Using PBEsol in Quantum ESPRESSO 7.5, we will search for the biaxial strain in the (100) plane at which the density of AlInP2 (P-4m2) comes to 3.679 g/cm³, allowing a deviation of 0.006 g/cm³. You cannot pick any value you like here. Runs are possible at 0, +0.8, +1.6 and +2.4 %, and at no other settings.

Our first try is at 0 %, and it gives 3.718 g/cm³. So far the value is too high. Since stretching a crystal usually lowers its density, the next setting should lie on the side this points to, so we try +0.8 %. It gives 3.679 g/cm³. Since this lies within the tolerance, no further runs are needed.